Among 8 crystals that contain antimony I want to find one with a density of states near the Fermi level of 0.290 states/eV per atom, within 0.007 states/eV per atom. The density of states near the Fermi level is computed with optB88-vdW in SIESTA 5.4.2 for one candidate after another. For the structures I relied on a prior relaxation with PBEsol, a separate method from the one behind these numbers.

For every candidate the mean atomic mass is known in advance, as the following table shows.

| candidate | structure | mean atomic mass (u) |
|---|---|---|
| AlIn2Sb2N | P3m1 | 86 |
| Y2GaBSb4 | Pm | 93 |
| NbSb2 | C2/m | 112 |
| Ba2SrPt3Sb3 | R32 | 146 |
| GaInSbP | R3m | 84 |
| MgSb2 | P2_1/m | 89 |
| Ga3SbAsP | P3m1 | 73 |
| GaSb3As4 | P3m1 | 92 |

Within crystals that contain antimony, earlier results point to a trend: the mean atomic mass and the density of states near the Fermi level mostly increase together. I choose the next candidate with this in mind.

Starting with GaInSbP, I get 0.140 states/eV per atom. The result is too low. The next candidate should have a higher mean atomic mass, so I take Y2GaBSb4, with 93 u, and obtain 0.293 states/eV per atom. That meets the target 0.290 states/eV per atom within the tolerance, so the search ends with this crystal.